## The minimum direct gap of crystals of space group P3m1 and the search for a target value

Using PBE in GPAW, we calculate the minimum direct gap of 12 crystals of space group P3m1 one by one until a value of 1.5 eV, within 0.1 eV, is found. As a guide, the following table lists the known mean atomic mass of each candidate.

| candidate | mean atomic mass (u) |
|---|---|
| HfSi2GeO8 | 36.3 |
| AgSbSe2 | 96.9 |
| YGaSb2 | 100.5 |
| Be2CdHgS4 | 57.4 |
| MgZn2SeS2 | 49.7 |
| NaAuCl2 | 72.7 |
| ZnCdHgS3 | 79.1 |
| AlIn2As2P | 72.9 |
| MgZn5Hg2Te8 | 110.8 |
| Cd5HgSe4S2 | 95.2 |
| VGaC2 | 36.2 |
| CdPb2SeS2 | 111.7 |

Among crystals of space group P3m1, a higher mean atomic mass mostly goes with a smaller minimum direct gap, as earlier results show. This tells us which candidates to try first.

We begin with ZnCdHgS3, whose minimum direct gap comes out at 0.5 eV.

To raise the value, the next candidate is MgZn2SeS2, with a lower mean atomic mass, namely 49.7 u. Its result is 1.7 eV.

Drawing a straight line through the last two results, we expect the target near a mean atomic mass of 54.6 u. The closest remaining candidate is Be2CdHgS4 (57.4 u), which yields 1.2 eV.

Here the search stops with no hit. The rule behind the search, applied to the results gathered so far, calls for a mean atomic mass between 49.7 u and 57.4 u. No candidate left untried lies between these bounds. The best result obtained is still that of MgZn2SeS2, which gave 1.7 eV.